Searching crystals that contain lithium for a target formation energy

Which of 9 crystals that contain lithium has a formation energy of -2.584 eV/atom, within 0.100 eV/atom? We calculate the formation energy for one candidate at a time, with MACE-MPA-0 in MACE 0.3.16.

Earlier calculations give the mean nearest-neighbour distance of each candidate. The table lists them.

```
candidate,structure,mean nearest-neighbour distance (Å)
LiLaHfTiO6,F-43m,2.13
Li2AgSn,F-43m,2.85
LiTlSnP2,P-4m2,2.72
CsLi2Sb,Heusler,3.30
Li2NbBiO6,R-3,2.02
Li2AlAuAs2,R3m,2.53
Ca2LiInO4,P4/mmm,2.15
NaLiBi2O6,Cmmm,2.20
RbLiTa2O6,R3m,2.03
```

For crystals that contain lithium, earlier results link the two properties: when the mean nearest-neighbour distance is larger, the formation energy is mostly higher. We choose candidates with this in mind.

Candidate one is LiLaHfTiO6. The calculation gives -3.209 eV/atom. This is too low. So we pick a crystal with a larger mean nearest-neighbour distance: Li2AlAuAs2, with 2.53 Å. It gives -0.436 eV/atom. A straight line through the last two results puts the target at a mean nearest-neighbour distance of about 2.22 Å. NaLiBi2O6 comes nearest among those left, with 2.20 Å. It gives -1.214 eV/atom. Too high. Ca2LiInO4 has a smaller mean nearest-neighbour distance, 2.15 Å. Its result is -2.120 eV/atom. Compare the remaining candidates with the range from 2.13 Å to 2.15 Å. The results so far and the search rule put the wanted mean nearest-neighbour distance inside this range. No untried candidate lies inside it. The search therefore ends without a result. Of the crystals computed, Ca2LiInO4 gives the closest value, -2.120 eV/atom.